The 10 crystals that contain sulfur considered here are calculated one at a time with PBEsol+D3(BJ) in SIESTA, until one gives a minimum direct gap of 2.8 eV within 0.1 eV.

Each candidate's mean atomic mass, known beforehand, is given in the table below.

| candidate | structure | mean atomic mass (u) |
|---|---|---|
| SrCdS2O8 | Amm2 | 33 |
| MgS | zinc blende | 28 |
| Al2SeS | R3m | 41 |
| Mg3BeHg3S7 | R3m | 65 |
| GaCuS2 | I-42d | 49 |
| Al4Se3S | P3m1 | 47 |
| CdHg2S3 | Cm | 102 |
| Mg3Zn3Te5S | P3m1 | 78 |
| Mg2SeS | R-3m | 40 |
| K2S | antifluorite | 37 |

Within crystals that contain sulfur, earlier work shows that a smaller minimum direct gap is mostly found together with a higher mean atomic mass, and candidates are chosen accordingly.

The search begins with Mg3BeHg3S7, which gives 0.7 eV.

With the result below the target, MgS follows, having a mean atomic mass of 28 u, which is lower. Its result is 3.5 eV.

From the last two results, a linear estimate suggests a mean atomic mass of about 37 u. The remaining candidate nearest to this is K2S (37 u), giving 2.9 eV.

That result is within the tolerance, and this crystal is therefore the one sought.